The aim is to find the biaxial strain in its plane that brings the minimum direct gap of In6TeSe3S2 (single layer) to 2.452 eV, to within 0.030 eV. Each run is a calculation with HSE06@PBE in GPAW 26.7.0. The crystal structures had been relaxed with PBE before these calculations. Calculations are available only at -1.2, 0, +1.2 and +2.4 %.

The first run, at +2.4 %, gives 1.765 eV. At the first setting, which lies at the edge of the range, the value was too low. The search continues on the only side left, with 0 %, and the result is 2.209 eV.

The last two runs, joined by a straight line, point to about -1.3 %. The nearest setting on offer is -1.2 %. It gives 2.443 eV. This meets the target: at -1.2 % the value is 2.443 eV, close enough to 2.452 eV. The search took three runs.